Calculations with PBEsol in ABINIT 10.8.3 were used to find the strain along [001] under uniaxial stress at which the minimum direct gap of Si5GeN8 (Pm) came to 4.124 eV, to within 0.020 eV. Runs were available for -1.2, 0, +1.2 and +2.4 %, and only for these.

At +2.4 %, the starting point, the result was 3.959 eV.

Next came +1.2 %, which gave 4.079 eV. It was chosen because the first run, made at an extreme setting, had given a value that was too low, leaving settings on one side only.

The direction was right but the target was not yet reached, so a run at -1.2 % followed, giving 4.182 eV.

Taking a straight line through the previous two runs, the target lay at about +0.2 %. 0 % was the nearest setting available and gave 4.161 eV.

The closest result was 4.161 eV, obtained with 0 %. No setting fell within the tolerance: the neighbouring settings 0 % and +1.2 % gave results on either side of 4.124 eV, and a straight line between them reached it at about +0.5 %.